Selecting one of the crystals of space group R3m that contain sulfur by its minimum direct gap

The minimum direct gap is to be calculated with PBE in Quantum ESPRESSO, one crystal at a time, until one of 12 crystals of space group R3m that contain sulfur is found with a value of 1.48 eV, within 0.08 eV. Lattice and atomic positions were taken from an earlier relaxation carried out with PBEsol. The following table lists the candidates with their mean atomic mass, which is known beforehand.

```
candidate,mean atomic mass (u)
Mg4Zn4Se3S5,47
Cd7Se2S5,79
MgCdS2,50
CaMgSO,28
ZnS,49
Mg3Hg2SeS4,68
AuSbSeS,107
Zn5SeS4,53
Zn2TeS,73
Cd3PbS4,84
Hg6Pb2Te6SeS,156
MgS,28
```

The choice of candidates is guided by a trend seen in earlier results for crystals of space group R3m that contain sulfur: where the mean atomic mass is higher, the minimum direct gap is mostly smaller.

Starting with Hg6Pb2Te6SeS, the calculated minimum direct gap is 0.61 eV.

The value is too low. We move to a lower mean atomic mass and take AuSbSeS (107 u), which gives 1.44 eV.

This crystal is the one that was looked for, so the search ends here.